## Determination of the biaxial strain in its plane that yields a target film height in CrClO (single layer)

This study seeks the biaxial strain in its plane that brings the film height of CrClO (single layer) to 4.95 Å, within 0.01 Å, by means of PBEsol calculations with Quantum ESPRESSO 7.5. Calculations could be carried out only at 0, +0.8, +1.6 and +2.4 %.

The search starts at 0 % and returns 5.04 Å. A result that is too high at the outermost setting leaves only one direction open. The subsequent run therefore used +0.8 %, for which the value was 5.01 Å.

A linear estimate based on the last two runs places the target near +2.40 %. The closest available setting is +2.4 %, which yields 4.95 Å. The result agrees with the target of 4.95 Å within the tolerance, which concludes the search.